This search aims to identify, among 10 crystals that contain phosphorus, one whose band gap equals 0.848 eV within 0.050 eV. The band gap of each candidate is computed individually with LDA in FLEUR MaX-R8.1. The underlying structures are those obtained from an earlier relaxation with PBEsol.

Values of mean atomic mass, already available for each candidate, are as follows.

| candidate | structure | mean atomic mass (u) |
|---|---|---|
| Bi4PBrO4 | C2/m | 101 |
| CeRuPO | P4/nmm | 72 |
| Ca2PI | R-3m | 60 |
| Bi4PIO4 | C2/m | 106 |
| MoP | WC type | 63 |
| Ca3P2 | P-3m1 | 36 |
| BaPd2P2 | P4/mmm | 82 |
| Al2In2SbP3 | Amm2 | 62 |
| AlInP2 | P3m1 | 51 |
| In2BiP | P4mm | 117 |

Earlier results show a trend for crystals that contain phosphorus: those with a higher mean atomic mass mostly have a smaller band gap. Candidates are chosen with this in mind.

Beginning with In2BiP, the calculation yields a band gap of 0.000 eV.

Because the result lies below the target, the choice falls on a crystal with a lower mean atomic mass, namely CeRuPO (72 u). The calculated value is 0.000 eV.

Since the value falls short of the target, the next candidate should have a lower mean atomic mass. The calculation for Ca3P2, whose mean atomic mass is 36 u, gives 0.841 eV.

The crystal thus meets the target of 0.848 eV, and the search concludes.